Which of 13 crystals that contain gallium has a bulk modulus of 54 GPa, within 5 GPa? To find out, the bulk modulus was calculated for one candidate after another with MACE-MPA-0 in MACE.

Earlier calculations give the mean nearest-neighbour distance for every candidate, as shown in the following table.

| candidate | structure | mean nearest-neighbour distance (Å) |
|---|---|---|
| Al3Ga2InN6 | P31m | 1.94 |
| AlGaSe3 | Cc | 2.39 |
| GaIn3Sb2As2 | P3m1 | 2.68 |
| Al5GaP3N3 | Cm | 2.07 |
| Al2Ga4Sb3P3 | Cm | 2.46 |
| AlGaInP3 | Imm2 | 2.43 |
| GaBP2 | P3m1 | 2.08 |
| Ga3Sb2P | I-4m2 | 2.55 |
| AlGaBP3 | Imm2 | 2.21 |
| GaBSbN | P3m1 | 1.85 |
| Al5GaP3N3 | P3m1 | 2.05 |
| MgZnGa4O8 | F-43m | 2.00 |
| Ga2InAsP2 | P3m1 | 2.45 |

The choice of candidates was guided by earlier results for crystals that contain gallium, in which a larger mean nearest-neighbour distance is mostly accompanied by a lower bulk modulus.

For the first candidate, Ga2InAsP2, the bulk modulus is 68 GPa. The value is above the target, so the next candidate has a larger mean nearest-neighbour distance. This is Ga3Sb2P (2.55 Å), which gives 56 GPa. Since this is within the tolerance, the search ended here with the crystal that was being looked for, having needed two runs.